Using PBE in VASP 6.6.1, I searched for the pressure that gives CaIrO3 (Cmcm) a lattice parameter a of 3.185 Å, within 0.004 Å. My calculations cover 0, 4, 8, 12 and 16 GPa and nothing else.

The run at 0 GPa comes first and gives 3.215 Å.
So far the result is too high, and pressure usually shortens the lattice parameters. I therefore tried 4 GPa next and got 3.195 Å.
The last step helped but not enough, so I go on to 8 GPa, which gives 3.177 Å.
The search ends without a match. The target, 3.185 Å, falls between the results for the neighbouring settings 4 GPa and 8 GPa, and neither result is within the tolerance. My best run is 8 GPa, with 3.177 Å. A linear estimate between the two gives about 6.2 GPa.